**Screening films that contain aluminium for a target work function**

To find which of 13 films that contain aluminium came to a work function of 4.662 eV, within 0.030 eV, candidates were calculated singly in GPAW with PBEsol. The mean nearest-neighbour distance of each candidate, known from earlier calculations, was as follows.

```
candidate,crystal structure,film,mean nearest-neighbour distance (Å)
Ti2Al3Ga3(100),–,"8 Å, Al at the surface",2.67
TiAl3(111),Cu3Au type,11.4 Å,2.73
Al3Cu4(100),C2/m,12.7 Å,2.51
TaAl2Pt(010),Pmc2_1,11.3 Å,2.65
Cr4AlTl(110),–,"8 Å, Tl at the surface",2.34
Ti2AlGa(110),Pmmm,9.2 Å,2.75
SrAlGa(11-20),P-6m2,4.4 Å,2.72
NbAl12(001),Im-3,3.8 Å,2.70
Al2Pt(111),antifluorite,6.8 Å,2.50
Al3Ag(111),–,"9 Å, Ag at the surface",2.82
AlPt(001),P2_13,4.9 Å,2.51
Al2CoNi(100),P2_1,13.7 Å,2.38
Al2BAsP2(100),I-4m2,7.3 Å,2.18
```

Among films that contain aluminium, a larger mean nearest-neighbour distance had mostly gone with a smaller work function in earlier results. The choice was guided by this. The calculation for Ti2Al3Ga3(100), the starting candidate, gave 4.440 eV. The value lay below the target, so Al3Cu4(100), with a smaller mean nearest-neighbour distance (2.51 Å), followed. It gave 4.500 eV. To raise the value, Al2Pt(111) was calculated next, its mean nearest-neighbour distance being 2.50 Å and thus smaller. The result was 4.146 eV. Against expectation, Al2Pt(111) moved the result away from the target, showing that the mean nearest-neighbour distance did not settle the matter. A candidate with a smaller mean nearest-neighbour distance was needed because the result was too low. Cr4AlTl(110), with 2.34 Å, gave 4.654 eV. As this crystal met the target of 4.662 eV, it was taken as the result of the search.